At which pressure does the lattice parameter b of W4Si7Ge (Amm2) reach 4.518 Å, within 0.003 Å? Calculations with PBEsol in the unnamed plane-wave code should answer this. Calculations can be done at 0, 2, 4 and 8 GPa and at no other setting.

The search begins at 0 GPa, with a result of 4.548 Å. The value so far is too high. Since pressure usually shortens the lattice parameters, the next setting to try is 2 GPa. It gives 4.534 Å. The last two runs, joined by a straight line, point to about 4.3 GPa. So the next run is at 4 GPa, the nearest setting available, and it gives 4.520 Å. That is within the tolerance, so the search stops here.